Finding a crystal with a given mean nearest-neighbour distance among crystals of space group I-4m2

Which of 11 crystals of space group I-4m2 has a mean nearest-neighbour distance of 2.5352 Å, within 0.0300 Å? We calculated the mean nearest-neighbour distance with PBEsol in VASP, one candidate at a time. The mean atomic mass of each candidate is known and given in the table.

```
candidate	mean atomic mass (u)
K5BaSrSb3	78.6
AlSnBrN2	50.7
Ge3Sn5C2	83.5
CdCu4O5	44.7
NiCu8Sb3	77.7
Sc5Al2InN8	31.6
Ga2InSb3	103.3
Pb5SeS4	124.3
GdScSi4	52.4
MgHg4Te5	146.5
SmFeNiSn2	100.5
```

Earlier results for crystals of space group I-4m2 show that those with a higher mean atomic mass mostly have a larger mean nearest-neighbour distance. We used this to guide the choice.

The first calculation, for K5BaSrSb3, gives 3.5499 Å.

The value is too high. The next candidate, Sc5Al2InN8, has a lower mean atomic mass of 31.6 u and gives 1.9952 Å.

A straight line through the last two results points to a mean atomic mass near 47.9 u. The nearest candidate left is AlSnBrN2 (50.7 u), and it gives 2.0310 Å.

The value is too low. The next candidate, NiCu8Sb3, has a higher mean atomic mass of 77.7 u and gives 2.6764 Å.

The result exceeds the target. GdScSi4, with its lower mean atomic mass of 52.4 u, gives 2.5218 Å.

This is the crystal that was sought.